To find a shear modulus of 90.4 GPa, within 0.9 GPa, among 8 crystals of space group Cmmm that contain iridium, we calculate the shear modulus of single candidates in turn, with PBEsol in the unnamed plane-wave code.

Earlier calculations give the following values of formation energy for the candidates.

```json
[
  {"candidate": "CoIr2Sn3", "formation energy (eV/atom)": -0.1759},
  {"candidate": "TiIrO4", "formation energy (eV/atom)": -1.9402},
  {"candidate": "Co2IrSn3", "formation energy (eV/atom)": -0.1765},
  {"candidate": "IrWO4", "formation energy (eV/atom)": -1.4337},
  {"candidate": "VIrO4", "formation energy (eV/atom)": -1.6316},
  {"candidate": "RhIrO4", "formation energy (eV/atom)": -0.9123},
  {"candidate": "V5Ir", "formation energy (eV/atom)": -0.3148},
  {"candidate": "IrRuO4", "formation energy (eV/atom)": -1.0101}
]
```

To choose the next candidate, we use a trend seen in earlier results for crystals of space group Cmmm that contain iridium: where the formation energy is higher, the shear modulus is mostly lower. Starting with CoIr2Sn3, we obtain 82.6 GPa. We fall short of the target, so the next candidate is RhIrO4, with a lower formation energy of -0.9123 eV/atom. Its result is 104.0 GPa. Joining the last two results by a straight line, we expect the target at a formation energy near -0.4443 eV/atom. The closest remaining candidate is V5Ir (-0.3148 eV/atom), which gives 90.9 GPa. This is the crystal we were looking for, and the search ends here after three runs.